### Li5NCl2 (R-3m): finding the right thickness of a film with (11-20) faces for a target surface energy

We want the surface energy of Li5NCl2 (R-3m) at 0.49 J/m², within 0.01 J/m², and need the thickness of a film with (11-20) faces that gets us there. Method: r2SCAN, program: the unnamed code. The available settings are limited to 3.6, 5.4, 7.2 and 9 Å, and the answer must be sought among these.

Starting point 7.2 Å, result 0.51 J/m². Above target. A second run at 3.6 Å should show the direction. It gives 0.40 J/m². The target lies between the results at 3.6 Å and 7.2 Å, so next we tried 5.4 Å, in between. It gives 0.49 J/m². That matches 0.49 J/m² within the tolerance. Search finished.